# Screening crystals that contain copper for a target Fermi velocity

Aim: among 14 crystals that contain copper, find one with a Fermi velocity of 2.09 ×10⁵ m/s, within 0.40 ×10⁵ m/s. Candidates are calculated one by one with vdW-DF-cx in SIESTA 5.4.2.

Earlier calculations give the following mean nearest-neighbour distance for the candidates.

| candidate | mean nearest-neighbour distance (Å) |
|---|---|
| ZnCu (CsCl type) | 2.521 |
| InCuAgPt (Pmmm) | 2.780 |
| AlCuO2 (P4/mmm) | 1.967 |
| Li2CuAs (Heusler) | 2.600 |
| InCu2Sb (P-6m2) | 2.611 |
| CuSe (wurtzite) | 2.371 |
| Li2CuBi (Heusler) | 2.790 |
| ZnCuO2 (P3m1) | 1.953 |
| Cu2AgSn (P3m1) | 2.617 |
| CuSn (NiAs type) | 2.609 |
| CuIr (R-3m) | 2.618 |
| CuSe (P4/nmm) | 2.464 |
| FeCoCuPd (Pmmm) | 2.521 |
| InCuAgRh (Pmmm) | 2.722 |

Earlier results for crystals that contain copper show that a larger mean nearest-neighbour distance mostly goes with a higher Fermi velocity. This guides the choice of the next candidate. For CuIr, calculated first, the result is 3.75 ×10⁵ m/s. A smaller mean nearest-neighbour distance should lower the result. Candidate FeCoCuPd (2.521 Å) gives 3.00 ×10⁵ m/s. A straight line through the last two results puts the target at a mean nearest-neighbour distance of about 2.403 Å. Nearest among those left: CuSe (wurtzite) (2.371 Å), giving 4.65 ×10⁵ m/s. CuSe (wurtzite) does not follow the rule of thumb: its result is further from the target. Other factors besides the mean nearest-neighbour distance play a part. Since the value is above the target, AlCuO2 follows, with its smaller mean nearest-neighbour distance of 1.967 Å. It gives 1.83 ×10⁵ m/s. Search complete after four runs: AlCuO2, with 1.83 ×10⁵ m/s.